How the biaxial strain in the (001) plane is chosen to give Al2Ru (I4/mmm) a wanted strain normal to the plane

For Al2Ru (I4/mmm), a strain normal to the plane of 0.403 % is wanted, with a tolerance of 0.070 %. The biaxial strain in the (001) plane is changed from run to run, and the strain normal to the plane is calculated each time with MACE-MPA-0 in MACE. Calculations can be run only at the following settings: -1, -0.5, +0.5 and +1 %.

At −1 %, the first run gives 0.736 %. The result obtained so far is too high. This can be corrected by using the fact that a crystal that is stretched in a plane usually gets thinner across it. On that basis +0.5 % is chosen, giving −0.345 %. By a linear estimate through the last two points, about −0.54 % would be needed. The run is therefore made at −0.5 %, the nearest available setting, and gives 0.358 %. The required accuracy has been reached, and the search is finished with three runs.